Among 10 crystals of space group Pm-3m, one with a Young's modulus of 219 GPa (tolerance 20 GPa) is sought. Candidates are calculated one after the other with PBEsol in ABINIT.

For each candidate, the mean nearest-neighbour distance is already known from previous calculations. The values are:

```
candidate  mean nearest-neighbour distance (Å)
Hf4O                                      2.41
Li3AuO                                    2.11
Li4I3Cl                                   2.88
Ba3MgO                                    2.99
Ag4I3Br                                   2.96
Lu3TiN4                                   2.29
LuTi3N4                                   2.17
Ti4C3N                                    2.14
Na3AuO                                    2.46
Rb3AuO                                    2.96
```

In earlier results for crystals of space group Pm-3m, crystals with a larger mean nearest-neighbour distance were mostly found to have a lower Young's modulus. This is taken into account when selecting the next candidate.

The first candidate is Ba3MgO, and its Young's modulus comes out as 35 GPa.

This is too low, so a crystal with a smaller mean nearest-neighbour distance is next: Na3AuO, whose mean nearest-neighbour distance is 2.46 Å. It gives 54 GPa.

To bring the value up, we go to a smaller mean nearest-neighbour distance. The candidate Ti4C3N, at 2.14 Å, gives 500 GPa.

From a linear estimate through the last two results, the target lies near a mean nearest-neighbour distance of 2.34 Å. The closest remaining candidate is Lu3TiN4, at 2.29 Å, which gives 397 GPa.

The result lies above the target. We therefore move to a larger mean nearest-neighbour distance and calculate Hf4O (2.41 Å), which yields 215 GPa.

The search is complete after five runs, with this crystal as the result.